The target is an elastic constant C44 of 18 GPa, within 1 GPa, among 12 crystals that contain bismuth. Calculations with PET-OMat-S in UPET 0.3.1 were done for one candidate at a time. For each of the candidates, the mean nearest-neighbour distance is known from previous calculations. These values are given below.

| candidate | structure | mean nearest-neighbour distance (Å) |
|---|---|---|
| MgCuBiBr | P4/mmm | 2.73 |
| TlBiO3 | cubic perovskite | 2.34 |
| TiFeBi2O6 | R-3 | 2.09 |
| Rb2Mg2BiSb | P4mm | 3.25 |
| Pd2RuBi3 | R-3c | 2.79 |
| InNi2BiSb2 | R3m | 2.70 |
| SnBi | rock salt | 3.18 |
| NaLi2LaBi2 | P-3m1 | 3.00 |
| InGe2BiP4 | I-4 | 2.47 |
| GaIn3Bi4 | P-43m | 2.88 |
| Cu2BiSb | P-6m2 | 2.66 |
| Mg3Bi | Cu3Au type | 3.27 |

For crystals that contain bismuth, earlier results suggest that a larger mean nearest-neighbour distance usually goes with a lower elastic constant C44. This trend helped to decide which candidate to try next. I began with InNi2BiSb2, which gives 24 GPa. The value is above the target, so the next candidate has a larger mean nearest-neighbour distance. This is GaIn3Bi4 (2.88 Å), which gives 18 GPa. This lies close enough to the target of 18 GPa, so the search ended with this crystal after two runs.